## Screening crystals that contain tantalum for a target mean nearest-neighbour distance

This search covers 11 crystals that contain tantalum and targets a mean nearest-neighbour distance of 2.5649 Å within 0.0200 Å. The mean nearest-neighbour distance is calculated for each candidate in turn, with r2SCAN+rVV10 in VASP 6.6.1.

The candidates and their known mean atomic mass are as follows.

\begin{tabular}{lrr}
\hline
candidate & structure & mean atomic mass (u) \\
\hline
TaNb2MoC2 & P3m1 & 81.12 \\
TaFeSb & half-Heusler & 119.52 \\
TaWS4 & Cm & 82.17 \\
TaTeS & P-6m2 & 113.54 \\
TaNbP2 & Cm & 83.95 \\
TaNbN2 & Pmmn & 75.47 \\
TaWMo2Se8 & P-6m2 & 99.04 \\
TaPt2Se4S2 & P3m1 & 105.68 \\
TaPt2Te3Se3 & P3m1 & 132.31 \\
TiTaO4 & R-3m & 48.80 \\
TaRu3 & Cu3Au type & 121.04 \\
\hline
\end{tabular}

Since earlier results for crystals that contain tantalum mostly pair a higher mean atomic mass with a larger mean nearest-neighbour distance, we choose candidates accordingly.

1. The first candidate is TaRu3, with a mean nearest-neighbour distance of 2.7363 Å.
2. The result is above the target. Next is TaWMo2Se8, with a lower mean atomic mass of 99.04 u, giving 2.5481 Å.

The search ends here, since this crystal is the one that matches 2.5649 Å.